The goal is a volume per atom of 11.641 Å³ for Hf3Ta2NbC6 (C2/m), within 0.030 Å³. We look for the biaxial strain in the (001) plane that gives it. The runs use PBE in VASP. The catch is that runs exist for -2, -1, 0, +1 and +2 % and for nothing in between.

First try: +1 %. That gives 11.988 Å³. The value came out too high. What we know is that stretching a crystal usually gives it more volume. So −1 % is the sensible next step. It gives 11.662 Å³. That result falls inside the tolerance. The search ends here, with two runs in total.